## Pressure as a control on the volume per atom of SiSnPb2Sb4 (I-4)

For SiSnPb2Sb4 (I-4), the goal is a volume per atom of 25.6 Å³ within 0.1 Å³, and the pressure that gives it is sought through PBEsol calculations in VASP. The available settings were limited to 0, 1.5, 3 and 4.5 GPa.

With the setting at 0 GPa, the first result is 27.4 Å³. So far the result is too high, and because pressure lowers the volume per atom, the search moves to 3 GPa. There the calculation gives 26.1 Å³.

The last two runs, joined by a straight line, point to about 4.2 GPa. The run is made at 4.5 GPa, the nearest available setting, with a result of 25.6 Å³. This is within the tolerance, and the search ends after three runs.